**Search among crystals that contain potassium for a target band gap**

Which of 11 crystals that contain potassium has a band gap of 1.816 eV, within 0.100 eV? I calculated the band gap with mBJ in VASP, one candidate at a time. I had relaxed the crystal structures with r2SCAN before these calculations.

The table below gives the known mean atomic mass of every candidate.

```
candidate,structure,mean atomic mass (u)
KNaH4N2,Pm,11.77
K4CdP2,R-3m,47.25
K3AuO,Pm-3m,66.05
KTaO3,cubic perovskite,53.61
KScAg4O4,I-4m2,57.95
KScSn2O6,Amm2,41.75
K2SnPbF6,P4/mmm,51.81
KLaHf2O6,Pmm2,63.10
K3Sb2Cl9,P321,48.56
KNaH2S2,Pm,21.37
K3TaO8,I-42m,35.52
```

For crystals that contain potassium, earlier results indicate that a higher mean atomic mass mostly goes with a smaller value of band gap, and I chose the candidates with this in mind. For the first candidate, KLaHf2O6, the band gap is 3.755 eV. That is too high, so I turned next to a crystal with a higher mean atomic mass: K3AuO, whose mean atomic mass is 66.05 u. It gives 1.729 eV. So this is the crystal that the search was meant to find, reached after two runs.